**Worked exercise: screening crystals that contain antimony for a given volume per atom**

The exercise asked which of 14 crystals that contain antimony had a volume per atom of 20.86 Å³, within 0.90 Å³. The volume per atom was calculated with PBE in VASP, one candidate at a time.

For every candidate, the mean atomic mass had been known beforehand. The table below gave it.

| candidate | mean atomic mass (u) |
|---|---|
| SiSb2Cl2 (I4/mmm) | 69 |
| AgSb (zinc blende) | 115 |
| Li3FeSb (Pm-3m) | 40 |
| Al4B3Sb (Pm) | 33 |
| Sb2Se3 (P4mm) | 96 |
| ScSbTe3 (P4/mmm) | 110 |
| Hg2SbI (P6/mmm) | 162 |
| Bi3Sb2 (P-3m1) | 174 |
| Al4BSbP2 (Pmn2_1) | 38 |
| Sb3C5 (Pm-3m) | 53 |
| Si2Sb2Te (P-3m1) | 85 |
| In2SbAs (P3m1) | 107 |
| ErSc2Sb3 (P3m1) | 104 |
| ScSb3S (P4mm) | 88 |

Earlier data on crystals that contain antimony showed a higher mean atomic mass mostly paired with a larger volume per atom. The next candidate was chosen with this in mind. The first candidate was ScSbTe3, whose volume per atom came out as 33.49 Å³. The last value exceeded the target, so Li3FeSb, with its lower mean atomic mass of 40 u, was calculated next, giving 25.32 Å³. Since the last result was too high, a candidate with a lower mean atomic mass was taken. For Al4B3Sb (33 u), 14.10 Å³ was obtained. Since the value was below the target, the search moved to a higher mean atomic mass with Al4BSbP2, at 38 u, which gave 20.93 Å³. This crystal met the target within the tolerance, and the search ended after four runs.